**Identifying crystals that contain barium with a target volume per atom**

The aim is to identify, from 8 crystals that contain barium, a crystal whose volume per atom equals 15.7 Å³ with a tolerance of 0.9 Å³. Candidates are calculated one after another with LDA in VASP.

The candidates and their known values of the mean atomic mass are given in the following table.

```json
[
  {"candidate": "BaMgAsF (P4/nmm)", "mean atomic mass (u)": 63.89},
  {"candidate": "BaZrS3 (Pnma)", "mean atomic mass (u)": 64.95},
  {"candidate": "BaTiO3 (R3m)", "mean atomic mass (u)": 46.64},
  {"candidate": "BaZn (CsCl type)", "mean atomic mass (u)": 101.36},
  {"candidate": "BaHCl (P4/nmm)", "mean atomic mass (u)": 57.93},
  {"candidate": "BaS (P6_3/mmc)", "mean atomic mass (u)": 84.70},
  {"candidate": "BaPb (rock salt)", "mean atomic mass (u)": 172.26},
  {"candidate": "BaSi (Cmcm)", "mean atomic mass (u)": 82.71}
]
```

Previous results for crystals that contain barium reveal a positive correlation: those with a higher mean atomic mass mostly exhibit a larger volume per atom. This informs the order of evaluation. BaZrS3 is calculated first and gives 23.9 Å³. Since the result lies above the target, the next candidate should have a lower mean atomic mass. The choice is BaTiO3 (46.64 u), giving 12.4 Å³. A straight line through the last two results places the target at a mean atomic mass of about 51.89 u. Of the remaining candidates, BaHCl (57.93 u) comes closest and gives 21.8 Å³. The search concludes without identifying a suitable crystal. The data gathered so far, together with the search criterion, place the required mean atomic mass in the range 46.64 u to 57.93 u, yet no candidate still awaiting calculation lies in this range. The nearest value, 12.4 Å³, belongs to BaTiO3.